Problem: find the biaxial strain in the (001) plane for which the in-plane stress of Hf2NiCu (Amm2) equals 1.9 GPa within a tolerance of 0.2 GPa. Calculations use PBEsol in VASP. Consider only -1, -0.5, +0.5 and +1 %, since runs at any other setting are not possible here.

At +0.5 %, the calculation yields 1.0 GPa.

With the value too low, the next setting is chosen on the side indicated by the fact that more stretching needs more tensile stress. This is +1 %, and the result is 1.9 GPa. Since this agrees with the target 1.9 GPa within the tolerance, the search stops here.